The aim is to find, among 14 crystals that contain rhodium, one with a formation energy of −0.69 eV/atom to within 0.08 eV/atom. Each candidate is calculated in turn with PBE+U in VASP.

Earlier calculations already provide the volume per atom for every candidate, listed here.

```
candidate     structure  volume per atom (Å³)
Ba2VRhO6          Fm-3m                 12.78
V2Rh4O9            Pbam                 11.93
Eu2Zn2Al7Rh3       Cmcm                 17.75
GdGa8Cu2Rh2        Fmmm                 16.17
Mn3Rh2O8           Cmce                 11.51
EuRh2Sn4           Cmcm                 22.88
Cr2Rh2O7          Fd-3m                 10.06
EuRh3Ge2           Imma                 17.82
Gd2Ga8Rh         P4/mmm                 19.26
CrTlRhO4           C2/c                 14.57
LiFeRhF6         P4_2nm                 11.96
Nd2MnRhO6        P2_1/c                 12.38
Eu3Rh8B6           Fmmm                 14.07
SrCo3Rh4O12        Im-3                 10.51
```

The choice is guided by earlier results for crystals that contain rhodium: where the volume per atom is larger, the formation energy is mostly higher as well. We begin with Gd2Ga8Rh, which gives −0.54 eV/atom. Too high. The next choice is EuRh3Ge2, whose volume per atom of 17.82 Å³ is smaller, and its result is −0.71 eV/atom. This crystal falls within the tolerance and is therefore the match. The search took two runs.